The question is at which strain along [0001] under uniaxial stress the maximum zone-centre phonon frequency without LO shift of TiSiC2 (R3m) comes to 757.1 cm⁻¹ to within 1.0 cm⁻¹. It is answered by calculations with PET-OMAD-S in UPET. The available settings are limited to -1.6, -0.8, 0, +0.8 and +1.6 %, and each run uses one of these.

Starting at 0 %, the calculation yields 743.0 cm⁻¹. Below target, direction unknown. Second run at -1.6 %: 757.3 cm⁻¹. The value is within the tolerance, which ends the search after two runs. Interpolation between runs: exactly 757.1 cm⁻¹ at about -1.578 %.